Which of 13 crystals of 5 elements reaches a band gap of 2.916 eV, within 0.100 eV? We answer this with r2SCAN+D3(BJ) in the unnamed code, calculating one candidate at a time.

Earlier calculations give the mean nearest-neighbour distance of each candidate, listed below.

| candidate | structure | mean nearest-neighbour distance (Å) |
|---|---|---|
| H2SeC10O2F4 | P-1 | 1.316 |
| CaCdCu2Sn4O8 | I4mm | 2.101 |
| AlGaIn2Se3S | P3m1 | 2.517 |
| Hf2ReWSe3S5 | Pm | 2.469 |
| Al2Ga2GeSb2Te | C2 | 2.525 |
| Zn3Hg3Te2Se3S | P31m | 2.492 |
| BaNaAgSnSe4 | C2 | 2.701 |
| ZrHfTiGeO8 | P2 | 1.922 |
| PH2C8SF3 | P-1 | 1.338 |
| TeH2C10O2F4 | P-1 | 1.326 |
| H9C12S2NO | P2_1/c | 1.204 |
| BaCaAlRuO6 | F-43m | 2.079 |
| ZrHfNbVO8 | I-4 | 1.951 |

For crystals of 5 elements, earlier results link a larger mean nearest-neighbour distance to a smaller band gap in most cases, and the choice of the next candidate follows this trend. First, we calculate ZrHfNbVO8 and obtain 0.829 eV. Too low, so we choose H9C12S2NO, whose mean nearest-neighbour distance is smaller at 1.204 Å. Its result is 2.819 eV. This crystal reaches the target of 2.916 eV within the tolerance, and the search stops.